We have 10 crystals of space group Cm. We want one with a formation energy of -0.3584 eV/atom, give or take 0.0300 eV/atom. Each candidate is calculated in turn, using PBEsol in ABINIT.

We already know the mean atomic mass for every candidate. Here it is:

| candidate | mean atomic mass (u) |
|---|---|
| GaInAsN | 68.37 |
| Al3Ga3Sb2P4 | 54.79 |
| Ti4Nb4C5 | 47.93 |
| Al2GaAsP2 | 43.43 |
| ScAl3GaInN6 | 32.87 |
| Ba2Mg4Bi3As | 107.37 |
| CaMg2CdS4 | 41.17 |
| TaMoCN | 75.73 |
| Sc2Al2GaInN6 | 34.37 |
| AlGa5N6 | 38.30 |

In earlier results for crystals of space group Cm, mean atomic mass and formation energy mostly rise together. So we pick candidates by their mean atomic mass.

The first candidate is AlGa5N6. Its formation energy comes out at -0.7715 eV/atom. Since the value is too low, a crystal with a higher mean atomic mass is chosen next. This is GaInAsN, with 68.37 u, and it gives -0.0306 eV/atom. Draw a straight line through the last two results. It puts the target at a mean atomic mass of about 55.07 u. Of the candidates left, Al3Ga3Sb2P4 comes nearest, at 54.79 u. It gives -0.3381 eV/atom. We have found the crystal we were looking for. The search is over.